# Matching a target maximum lasting d-shell moment within a set of crystals of the NiAs type

The 11 candidates are crystals of the NiAs type, and the aim is a maximum lasting d-shell moment of 0.05 μB within 0.01 μB. Calculations use PBEsol+DMFT in w2dynamics 1.1.5 on the bands of Quantum ESPRESSO 7.5, one candidate per run. Prior to these calculations, all structures had been relaxed with r2SCAN. The calculations assume a paramagnet at 600 K. Values of maximum instantaneous d-shell moment from earlier calculations are given for each candidate in the table below.

| candidate | max. instantaneous moment of a d shell (μB) |
|---|---|
| VS | 2.0 |
| PdTe | 0.7 |
| PdSn | 0.7 |
| CoSn | 1.4 |
| TiSi | 1.6 |
| RhSn | 1.1 |
| PdPb | 0.7 |
| NiSn | 1.0 |
| RhPb | 1.1 |
| NbSe | 1.7 |
| TiN | 1.4 |

Previous results for crystals of the NiAs type indicate that a larger maximum instantaneous d-shell moment mostly comes with a larger maximum lasting d-shell moment. Candidates were chosen with this in mind. The search starts with PdSn, for which a maximum lasting d-shell moment of 0.02 μB is obtained. To bring the result up, NiSn is calculated next, with a larger maximum instantaneous d-shell moment of 1.0 μB. It gives 0.04 μB. This crystal matches the target, so the search is stopped. Total: two runs.